**Which biaxial strain in the (001) plane gives Hf5NbC6 (C2/m) the density I wanted**

Here the goal is a density of 11.55 g/cm³ for Hf5NbC6 (C2/m), to within 0.03 g/cm³, by adjusting the biaxial strain in the (001) plane. I did the calculations with r2SCAN in VASP. The only settings I can do runs at are -1.2, 0, +1.2 and +2.4 %.

My first run was at 0 %, which gives 11.99 g/cm³. At this point the value is too high. Since stretching a crystal usually lowers its density, I moved to +1.2 %, which gave 11.78 g/cm³. Fitting a straight line to the last two points puts the target near +2.5 %, so I ran the closest available setting, +2.4 %, and got 11.57 g/cm³. That meets the target within the tolerance, after three runs.